### Screening crystals that contain silicon by density

We search 10 crystals that contain silicon for a density of 10.4 g/cm³, within 0.3 g/cm³, calculating one candidate at a time with PBEsol in Quantum ESPRESSO.

Our starting point is the mean atomic mass of each candidate, listed below.

```
candidate    structure  mean atomic mass (u)
SiO2              Pbcn                  20.0
ScNbSi4           F222                  41.7
ZrSiC2          P6_3mc                  35.8
TaSi2C3          I-4m2                  45.5
SiCN2           Pmn2_1                  17.0
PtIrSi2         P2_1/m                 110.9
HfSiGe            C2/c                  93.1
Pd3Pt5Si8           Pm                  95.0
Ni6Pt2Si3Ge       P3m1                  74.9
Pt3IrSi2Ge2         Pm                 122.4
```

Earlier results on crystals that contain silicon point to a trend: where the mean atomic mass is higher, the density is mostly higher. This trend guides the choice.

The first candidate is TaSi2C3. It gives 6.5 g/cm³. Too low. A higher mean atomic mass should help, so we try HfSiGe (93.1 u) and get 9.4 g/cm³. A linear estimate from the last two results points to a mean atomic mass of about 109.5 u. We take PtIrSi2, at 110.9 u the closest remaining candidate, and obtain 12.7 g/cm³. Joining the last two results with a straight line, we expect the target near a mean atomic mass of 98.5 u. The nearest candidate left is Pd3Pt5Si8, with 95.0 u. It yields 10.7 g/cm³. So this is the crystal we want. The search takes four runs in total.